## Matching a target band gap within a set of crystals that contain tin

To find a crystal with a band gap of 2.290 eV (tolerance 0.090 eV) among 13 crystals that contain tin, we calculated candidates individually with HSE06 in VASP 6.6.1. Structural relaxation had been carried out beforehand with PBEsol.

The mean atomic mass of each candidate is already known and listed below.

<table>
<tr><th>candidate</th><th>structure</th><th>mean atomic mass (u)</th></tr>
<tr><td>SiGeSn2</td><td>P3m1</td><td>84.5</td></tr>
<tr><td>SiSn6O8</td><td>P6_3mc</td><td>57.9</td></tr>
<tr><td>GeSnTe2</td><td>C2</td><td>111.6</td></tr>
<tr><td>Na2HgSnSe3S</td><td>Cm</td><td>79.3</td></tr>
<tr><td>Sr4Ca4Ge3Sn</td><td>Pm</td><td>70.6</td></tr>
<tr><td>CaSnS2</td><td>R-3m</td><td>55.7</td></tr>
<tr><td>Mg2SiSnAs4</td><td>I-4</td><td>61.9</td></tr>
<tr><td>SnSbClO2</td><td>Cmcm</td><td>61.6</td></tr>
<tr><td>MgSnSeS</td><td>R3m</td><td>63.5</td></tr>
<tr><td>Si4Ge3Sn</td><td>Pm</td><td>56.1</td></tr>
<tr><td>HfSiGeSnSe8</td><td>P2</td><td>85.8</td></tr>
<tr><td>NaSnP</td><td>P6_3mc</td><td>57.6</td></tr>
<tr><td>SnAsO3</td><td>Fm-3m</td><td>48.3</td></tr>
</table>

Among crystals that contain tin, a higher mean atomic mass has mostly gone with a smaller band gap in earlier results. The search was guided by this relation.

1. With Na2HgSnSe3S as the first candidate, the band gap is 1.345 eV.
2. Next, SiSn6O8 was chosen for its lower mean atomic mass of 57.9 u, since the previous value was too low. It yields 2.425 eV.
3. Following the linear estimate of about 60.6 u for the mean atomic mass, the next candidate was SnSbClO2 (61.6 u), which yields 2.348 eV.

No other candidates were needed, because this crystal meets the target of 2.290 eV within the tolerance.